Strain along [11-20] under uniaxial stress required for a given volume per atom in GeSeS (P3m1)

The strain along [11-20] under uniaxial stress at which GeSeS (P3m1) attains a volume per atom of 20.906 Å³, within 0.010 Å³, is sought through calculations with PBE+D3(BJ) in the unnamed code. The runs are restricted to -2, -1, 0, +1 and +2 %.

The search starts at +1 %, with 20.846 Å³. With the current value too low, the search moves to +2 %, because stretching a crystal usually gives it more volume. This setting gives 20.907 Å³. The result matches the target of 20.906 Å³ within the tolerance, so the search ends after two runs. Interpolation between the runs places the exact value of 20.906 Å³ at about +1.98 %.